The question is which of 13 point defects in crystals that contain zinc has a substitution energy of 1.082 eV, within 0.200 eV. I calculated the substitution energy with SevenNet-0 in SevenNet, one candidate at a time.

The table below lists the change in volume per atom of each candidate, as known from earlier calculations.

| candidate | crystal structure | defect | change in volume (%) |
|---|---|---|---|
| MgZn2O3 | P3m1 | Ga-doped, cell of 24 atoms | 1.56 |
| MgZn4Se4S | R3m | I-doped, cell of 30 atoms | 1.94 |
| ZnSiO3 | C2/m | Cl-doped, cell of 30 atoms | 4.20 |
| Zn3Hg2Se3S2 | R3m | Ga-doped, cell of 30 atoms | −1.11 |
| La2MgZn3Al4 | P-4m2 | Ga-doped, cell of 30 atoms | 0.09 |
| Zn3TeSeS | P3m1 | Bi-doped, cell of 36 atoms | 2.98 |
| ZnSnN2 | R3m | O-doped, cell of 28 atoms | 0.61 |
| Zn5CdO6 | P3m1 | P-doped, cell of 48 atoms | 2.28 |
| ZnInAsSe | R3m | Cd-doped, cell of 28 atoms | 1.40 |
| Zn3SeS2 | R3 | Cu-doped, cell of 24 atoms | −0.74 |
| ZnCdTeSe | R3m | In-doped, cell of 28 atoms | 0.25 |
| MgZnO2 | Pm | Ga-doped, cell of 24 atoms | 2.10 |
| MgZnCdO3 | P3m1 | F-doped, cell of 24 atoms | 1.03 |

Looking at earlier results for point defects in crystals that contain zinc, those with a larger change in volume per atom tend to have a higher substitution energy. I used that to pick candidates. The first candidate is Ga-doped MgZn2O3, and its substitution energy comes out at −0.011 eV. Too low means going to a larger change in volume per atom. For P-doped Zn5CdO6 (change in volume per atom 2.28 %) the result is 3.911 eV. Drawing a straight line through the previous two points, the target should be near a change in volume per atom of 1.76 %. The nearest remaining candidate is I-doped MgZn4Se4S, at 1.94 %, which gives 0.632 eV. The linear estimate from the last two results is a change in volume per atom of about 1.99 %. Ga-doped MgZnO2 comes closest among those left, with 2.10 %, and gives 1.137 eV. This one meets the target of 1.082 eV, so the search ends here after four runs.